## Selection of a crystal by minimum direct gap from crystals that contain tin

Which of 11 crystals that contain tin has a minimum direct gap of 1.30 eV, within 0.10 eV, is determined with mBJ in VASP, the minimum direct gap being calculated for one candidate at a time. Prior to these calculations, the structures had been relaxed with r2SCAN.

Each candidate is listed below with its mean atomic mass, known in advance.

```
candidate    structure  mean atomic mass (u)
Ca2TiSnO6       P4/mmm                  34.3
Sn7Te3Se3S          Cm                 105.9
SnS               Cmcm                  75.4
KScSn2O6          Amm2                  41.7
Si7SnC8          F-43m                  25.7
SrTi2SnO6       P4/mmm                  39.8
CdSnO2          P2_1/m                  65.8
Si5Ge5Sn2           Cm                  61.7
ZrTiSnPb3O9         Cm                  68.2
Hf2SnO6           Immm                  63.5
CdAg2SnTe3S         Cc                 107.7
```

For crystals that contain tin, a higher mean atomic mass has mostly been found together with a smaller minimum direct gap. The next candidate is chosen on this basis.

Ca2TiSnO6 is calculated first and yields 3.98 eV.

Too high a value is obtained, so the search moves to a higher mean atomic mass. For SnS, with 75.4 u, the result is 1.24 eV.

With this result, the search is concluded. This crystal meets the target.